This section searches 8 crystals that contain yttrium for a formation energy of −3.430 eV/atom within 0.100 eV/atom, calculating one candidate at a time with r2SCAN in the unnamed code.

From earlier calculations, the mean nearest-neighbour distance of the candidates is as follows.

| candidate | mean nearest-neighbour distance (Å) |
|---|---|
| Y2ScAlO6 (P4/mmm) | 2.03 |
| Y2O3 (Pnma) | 2.27 |
| LiY6In (P-6m2) | 3.39 |
| YGa3N4 (Cm) | 1.98 |
| NaYSeS (Cm) | 2.82 |
| YCdGe (P6_3/mmc) | 2.83 |
| LaYAl2O6 (P-3m1) | 1.94 |
| Th3Y (Cu3Au type) | 3.58 |

Within crystals that contain yttrium, those with a larger mean nearest-neighbour distance have in earlier results mostly shown a higher formation energy. The next candidate is chosen with this in mind.

For LiY6In, the first candidate, the calculation gives −0.076 eV/atom. This is too high, so a crystal with a smaller mean nearest-neighbour distance is taken next: Y2ScAlO6, with a mean nearest-neighbour distance of 2.03 Å. It gives −3.413 eV/atom. This is the crystal that was looked for, and the search stops here.